## Search among crystals of space group P-6m2 for a prescribed transverse speed of sound

PET-OMat-S calculations in UPET 0.3.1 are used to identify, among 13 crystals of space group P-6m2, a crystal whose transverse speed of sound equals 2.07 km/s within 0.10 km/s. One candidate is calculated at a time. For each candidate, the volume per atom obtained in earlier calculations is summarised in the table below.

```
candidate	volume per atom (Å³)
Zr2Ta2VN5	11.02
Ta2W3N5	10.62
HfV5N6	9.10
TaNbVN3	10.28
Mn3GaFe3Bi	13.68
W3MoN4	10.31
Ag2AuPd	17.15
V3Mn3Sn2	14.53
Ni4HgGe	13.11
WP2	16.81
Cs2HfPCl	39.93
MgMn6Ge5Sn	14.80
Al9CdFeMo	16.85
```

The choice of candidates is guided by earlier results for crystals of space group P-6m2, in which those with a larger volume per atom mostly show a lower transverse speed of sound. Calculation of the first candidate, TaNbVN3, gives 4.63 km/s. A larger volume per atom is sought next because the value is too high, and Al9CdFeMo, with a volume per atom of 16.85 Å³, gives 2.02 km/s. With this value, the target of 2.07 km/s is reached, and this crystal was taken as the answer after two runs.